Target: a density of 9.446 g/cm³ for HgSe (rock salt), within 0.040 g/cm³. The setting varied is pressure, and the density is calculated with PET-OMat-S using UPET 0.3.1. Only the following settings can be checked: 0, 1.5, 3, 4.5 and 6 GPa.

The first run, at 6 GPa, gives 10.351 g/cm³. So far the value is too high, and pressure raises the density. On that basis 3 GPa is next. Outcome: 9.948 g/cm³. The next setting comes from a straight line through the last two runs, which hits the target at roughly −0.7 GPa. Nearest available is 0 GPa, with 9.466 g/cm³. The result meets the target (9.446 g/cm³) within tolerance. Search complete.

Each run discussed so far appears in the following table, listed in the order it was made.

| pressure (GPa) | density (g/cm³) |
|---|---|
| 6 | 10.351 |
| 3 | 9.948 |
| 0 | 9.466 |